The aim is a density of 6.095 g/cm³ for MgZnSn2O6 (R3), within 0.020 g/cm³, by changing the pressure. Each setting was calculated with SevenNet-0, using SevenNet. One thing to be aware of is that the setting cannot be varied freely. Runs are possible at 0, 2, 4, 6 and 8 GPa and at no other values.

A first run at 0 GPa gives 5.940 g/cm³. The current result is too low, and pressure raises the density. Putting those two together, the next setting to try was 2 GPa. It gave 6.023 g/cm³. A straight line through the last two runs reaches the target at about 3.7 GPa. The nearest setting available is 4 GPa, which gives 6.101 g/cm³. That is close enough to 6.095 g/cm³, so no further runs were needed.